Calculations with PBEsol in the unnamed plane-wave code locate the pressure at which the density of LaCoO3 (cubic perovskite) comes to 7.62 g/cm³, accepting a deviation of 0.01 g/cm³. We compute this quantity only at -2, -1, 0, 0.3, 0.7, 1.5 and 3 GPa.

A first calculation at 0 GPa gives 7.57 g/cm³.

Because pressure raises the density and the present value is too low, we choose 1.5 GPa as the next setting. It gives 7.62 g/cm³. With this value inside the tolerance around the target of 7.62 g/cm³, the search concludes.